Among 13 crystals that contain lutetium, the search looks for one whose minimum direct gap comes to 1.5 eV, give or take 0.2 eV, calculating candidates one by one with HSEsol in VASP. The crystal structures used here had previously been brought to equilibrium with r2SCAN. For every candidate, the mean atomic mass is known in advance and given in the following table.

```
candidate   structure  mean atomic mass (u)
LuZnCuAs2        P3m1                    91
LuCdCuAs2        P3m1                   100
Lu4Ti3O12         R-3                    54
LuTaO4          P-4m2                    70
La2Lu2N3F3         Pm                    73
LaLuO3           P3m1                    72
LuYTaNbO8          P2                    55
LuMgCuAs2        P3m1                    83
Lu2AlGaO6          Cm                    54
Lu2NbAlO7          Cm                    53
LaLuAl2O6       P-3m1                    46
LuYAl2O6        P-3m1                    41
LuYV2O8           I-4                    41
```

The choice is guided by a trend seen in earlier results for crystals that contain lutetium: those with a higher mean atomic mass mostly have a smaller minimum direct gap.

The search starts with Lu2NbAlO7, which gives 5.8 eV. The value lies above the target. A higher mean atomic mass is needed, and LuCdCuAs2, with 100 u, gives 1.0 eV. On a linear estimate from the last two results, the target lies at a mean atomic mass near 95 u. LuZnCuAs2, with 91 u, is the closest of the remaining crystals and gives 1.2 eV. Since the value is below the target, the search moves to a crystal with a lower mean atomic mass, namely LuMgCuAs2 (83 u), which gives 1.9 eV. After four runs, the search ends without a match. Judging by the results gathered so far and the rule that steered the search, the crystal we are looking for should have its mean atomic mass somewhere between 83 u and 91 u, yet none of the candidates still untried falls in that window. The nearest result came from LuZnCuAs2, at 1.2 eV.